The target is a formation energy of -0.558 eV/atom, within 0.080 eV/atom. There are 12 crystals of space group P-3m1 to choose from. Each is calculated in turn with LDA in Quantum ESPRESSO.

The table below shows the volume per atom for each candidate. The values come from earlier calculations.

| candidate | volume per atom (Å³) |
|---|---|
| Sr3ZrTi2O9 | 12.19 |
| Zr2HfN3 | 11.44 |
| Ge3C | 17.85 |
| WMo3N4 | 9.66 |
| Sc3Ni2Pt | 15.43 |
| ReMoP2 | 13.81 |
| Zr2TiN3 | 10.76 |
| AlIn2N3 | 10.83 |
| Sn3TeSe2 | 27.04 |
| ScAlCu2O4 | 10.89 |
| Al3CoIr2 | 12.48 |
| CrMoP2 | 12.82 |

For crystals of space group P-3m1, earlier results link the volume per atom and the formation energy. A larger volume per atom mostly means a higher formation energy. The choice of candidates follows this rule.

Zr2HfN3 is the first candidate. It gives -2.199 eV/atom. The result is below the target. The next choice is Ge3C, with a larger volume per atom of 17.85 Å³. It gives 1.038 eV/atom. Joining the last two results by a straight line points to a volume per atom near 14.69 Å³. Sc3Ni2Pt is nearest among those left, with 15.43 Å³, and gives -0.773 eV/atom. The search is complete, and it found nothing. Following the search rule, the wanted crystal should have a volume per atom from 15.43 Å³ to 17.85 Å³. Not one of the untried candidates lies in this span. Over three runs, the closest value was -0.773 eV/atom, for Sc3Ni2Pt.